**A wanted density among crystals that contain niobium**

Which of 16 crystals that contain niobium has a density of 7.83 g/cm³, within 0.30 g/cm³? Candidates are calculated one by one with PBEsol in VASP 6.6.1.

The mean atomic mass is already known for every candidate:

```
candidate,mean atomic mass (u)
Ta3NbO10 (P1),56.8
Nb3V3CN5 (Cm),42.8
NbInSn2O6 (P4/mmm),54.1
Nb2SiC (R-3m),56.5
TaNb4N5 (P-6m2),62.3
Hf2TaNbC4 (P2/m),84.9
HfTiNb2O8 (Pm),45.0
Ca2ScNbO6 (I4/m),31.4
Li2Nb3MnO8 (R3m),34.0
NbIn3N4 (Pm-3m),61.7
NbSi2BiO8 (I-4m2),40.5
Nb3Zn (Pmm2),86.0
TiTa2NbO8 (Immm),52.6
ZrNbGe2O6 (P4/mmm),42.5
Ta2NbW3C6 (Cm),89.9
Nb2AsPO8 (Pc),35.0
```

Earlier results for crystals that contain niobium show that a higher mean atomic mass mostly goes with a higher density. This guides the choice.

Starting with Ca2ScNbO6 gives 4.27 g/cm³.

The last result is below the target, so the search moves to a higher mean atomic mass. Ta3NbO10, with 56.8 u, gives 7.87 g/cm³.

With this result, the crystal sought is identified.